The aim is to find, among 8 point defects in crystals that contain tellurium, a crystal whose change in volume per atom is −0.542 % within 0.070 %. Each candidate is calculated in turn with PBE+D3(BJ) in VASP 6.6.1.

The following values of distance to the site's neighbours for the candidates come from earlier calculations.

| candidate | crystal structure | defect | mean distance to neighbours (Å) |
|---|---|---|---|
| PtTeSe | P3m1 | Rh-doped, cell of 27 atoms | 2.5731 |
| Hf4TeSe6S | Pm | P-doped, cell of 24 atoms | 2.5370 |
| Hf4TeSe7 | Pm | Br-doped, cell of 24 atoms | 2.7866 |
| WMo3Te2Se6 | P3m1 | Br-doped, cell of 36 atoms | 2.6117 |
| Hf2TeSe3 | P-3m1 | 5.56% N | 2.0462 |
| BiSbTe2 | P3m1 | As-doped, cell of 36 atoms | 2.8161 |
| Ga3InTe2Se2 | P3m1 | Cl-doped, cell of 32 atoms | 2.5985 |
| W4Te3Se5 | P3m1 | Bi-doped, cell of 36 atoms | 2.8609 |

For point defects in crystals that contain tellurium, earlier results show that the change in volume per atom is mostly larger when the distance to the site's neighbours is larger, so the next candidate is chosen with that in mind.

Cl-doped Ga3InTe2Se2 comes first. Its change in volume per atom is −0.071 %. The result is too high. Next is P-doped Hf4TeSe6S, whose distance to the site's neighbours is smaller at 2.5370 Å, and it gives −1.745 %. The last two results, joined by a straight line, suggest a distance to the site's neighbours of about 2.5812 Å. Among the remaining crystals, Rh-doped PtTeSe at 2.5731 Å is closest. It gives −0.516 %. It is therefore the crystal that was sought, and no further candidates need checking.